The target is a volume per atom of 15.759 Å³ for Ta5Si3 (I4/mcm), within 0.020 Å³. The corresponding biaxial strain in the (110) plane is located by a sequence of r2SCAN calculations in VASP. The available runs are restricted to -1, -0.5, 0, +0.5 and +1 %, and no intermediate settings can be computed.

The first run, at +1 %, gives 16.029 Å³. The current value is too high. It is known that stretching a crystal usually gives it more volume. The search therefore moves to 0 %, which yields 15.821 Å³. A straight line through the last two runs reaches the target at about -0.30 %. The nearest available setting, -0.5 %, gives 15.718 Å³. Between -0.5 % and 0 %, two neighbouring settings, the result passes through the target value of 15.759 Å³, yet neither setting gives a result within the tolerance. -0.5 % is the closer of the two, with 15.718 Å³. By linear interpolation, the target would be reached at about -0.30 %.